**Adjustment of the volume per atom of ZnHgTeS (R3m) through the strain along [11-20] under uniaxial stress**

The aim is to identify the strain along [11-20] under uniaxial stress for which the volume per atom of ZnHgTeS (R3m) equals 28.086 Å³ to within 0.007 Å³. This is addressed by calculations with VASP at the PBE level. Runs can be carried out at 0, +0.5, +1 and +1.5 % and at no other settings.

The initial run is performed at 0 % and gives 28.055 Å³. Because stretching a crystal usually gives it more volume, and the current value is too low, the search was moved to +0.5 %. There, 28.089 Å³ was obtained. This result meets the target within the tolerance. The search was accordingly concluded, two runs having been made in all. An interpolation between the runs places the exact value of 28.086 Å³ at about +0.456 %.